Among 9 crystals that contain sulfur, the search looks for a band gap of 1.540 eV, within 0.100 eV. Each candidate is calculated in turn with r2SCAN in VASP 6.6.1.

The table lists the formation energy of every candidate, taken from earlier calculations.

| candidate | structure | formation energy (eV/atom) |
|---|---|---|
| Zn5TeS4 | I-4m2 | −0.86 |
| ScCuS2 | R-3m | −1.41 |
| Hg4SeS3 | P3m1 | −0.20 |
| KTcS4 | I4_1/a | −0.59 |
| Mg2ZnSe2S | Cmc2_1 | −1.31 |
| Mg4CdS5 | R3m | −1.48 |
| Mg6Te4SeS | Cm | −1.12 |
| Pb2SO5 | C2/m | −1.57 |
| Zr2Si2SO7 | Cm | −3.05 |

Earlier results for crystals that contain sulfur show that those with a higher formation energy mostly have a smaller band gap. This guides the choice here.

Calculated first, Mg4CdS5 has a band gap of 2.841 eV. Too high, so next is KTcS4, with its higher formation energy (−0.59 eV/atom). It comes out at 0.705 eV. A linear estimate gives a formation energy of about −0.94 eV/atom. The closest remaining candidate is Zn5TeS4, at −0.86 eV/atom, with 1.561 eV. This is the crystal the search was for, and no further candidate is checked.